## Selecting a crystal with a set Debye temperature from crystals that contain silver

Goal: a Debye temperature of 402.35 K, within 10.00 K, among 14 crystals that contain silver. One candidate per run, calculated with PET-OMAD-S in UPET.

Each candidate's volume per atom, as obtained in earlier calculations, is given here.

| candidate | structure | volume per atom (Å³) |
|---|---|---|
| Cu2AgPt | R-3m | 13.750 |
| CuAg2Pb | Pmn2_1 | 18.178 |
| ZnCuAgSnTe4 | Ama2 | 29.677 |
| Hf2CdAg | P4mm | 19.858 |
| Al3Cu2Ag | P2/m | 14.160 |
| HfAg2MoO6 | R-3 | 11.949 |
| TaAgO3 | R-3c | 11.951 |
| MgAg2 | Immm | 17.188 |
| AgIrRu2 | Pmm2 | 14.249 |
| Na2Co4CuAgO8 | P-1 | 9.573 |
| La3ZnAg2 | P-3m1 | 26.208 |
| Li4Ag2PbBi | R3m | 18.580 |
| HfAgSn | P-62m | 20.109 |
| LaAgPb5 | P4/mmm | 28.974 |

For crystals that contain silver, the Debye temperature is mostly lower where the volume per atom is larger, according to earlier results. The next candidate is chosen on this basis. First, Li4Ag2PbBi is calculated. Its Debye temperature is 180.50 K. Next, with a smaller volume per atom: Na2Co4CuAgO8 (9.573 Å³), giving 427.18 K. Linear estimate: volume per atom of about 10.480 Å³. Nearest remaining candidate: HfAg2MoO6 (11.949 Å³), giving 409.26 K. This crystal is the one sought, and the search ends.